Crystals that contain oxygen: search by volume per atom

The goal is a volume per atom of 19.04 Å³, within 0.20 Å³, among 13 crystals that contain oxygen. We calculate candidates one by one with MACE-MPA-0 in MACE.

The table lists the mean atomic mass of each candidate, which is already known.

| candidate | mean atomic mass (u) |
|---|---|
| In2CuO4 (spinel) | 51 |
| BaSrScBiO6 (R3) | 57 |
| Mg3ZnO4 (P4/mmm) | 25 |
| MgGa4CdO8 (R3m) | 39 |
| Ba2SnO4 (I4/mmm) | 65 |
| Ca2TiNbO6 (P4/mmm) | 32 |
| Mg2Zn3CdO6 (R3) | 38 |
| TaSi2SbO8 (I-4m2) | 41 |
| TaMoO4 (Cmmm) | 57 |
| InAg7O4 (C2/m) | 78 |
| NaSrSn2O6 (Cmmm) | 44 |
| AlGaHgO4 (R3m) | 52 |
| Ba3SrSc2Nb2O12 (P4mm) | 48 |

Among crystals that contain oxygen, a higher mean atomic mass mostly goes with a larger volume per atom, according to earlier results. This guides which candidate we try. First comes TaSi2SbO8, with a result of 11.63 Å³. We need a higher result, so we take Ba2SnO4, with a higher mean atomic mass of 65 u. The calculation gives 17.02 Å³. From the last two points, a straight line gave about 74 u for the mean atomic mass at the target. InAg7O4, with 78 u, was nearest among those left and gave 19.02 Å³. That makes this crystal the one we want, and we stop here.